I look among 13 films that contain indium for one with an electron affinity of 5.224 eV, within 0.050 eV. Each candidate is calculated separately with LDA in GPAW. Before these calculations, I relaxed the crystal structures with a different method, r2SCAN.

Earlier calculations give the band gap for each candidate, as listed here.

| candidate | crystal structure | film | band gap (eV) |
|---|---|---|---|
| InCl(100) | Cmcm | 8.6 Å | 1.74 |
| AlGa2InP4(010) | Cm | 9.8 Å | 1.49 |
| Ga3In3Sb2As4(010) | Cm | 19.2 Å | 0.22 |
| InI(100) | Cmcm | 4.7 Å | 2.11 |
| InBiS2(010) | P2_1/m | 11.1 Å | 0.32 |
| InAlSb2(11-20) | P3m1 | 8.9 Å | 1.02 |
| InN(10-10) | wurtzite | 12.2 Å | 0.20 |
| AlIn2Sb3(11-20) | P3m1 | 6.8 Å | 0.27 |
| GaInAs2(11-20) | P3m1 | 8.3 Å | 1.12 |
| InCuSe2(110) | I-42d | 8.1 Å | 0.61 |
| AlIn2As3(010) | Imm2 | 6.3 Å | 0.47 |
| AlGaInP3(010) | Cm | 7.9 Å | 1.32 |
| CuInS2(110) | I-42d | 7.8 Å | 0.68 |

For films that contain indium, a larger band gap has mostly gone with a smaller electron affinity in earlier results, and this guides my choice.

My first calculation is for InCl(100), which gives 3.753 eV.

The result is below the target. I therefore choose InN(10-10), with a smaller band gap of 0.20 eV, and get 5.256 eV.

This is the crystal I was after, which ends the search.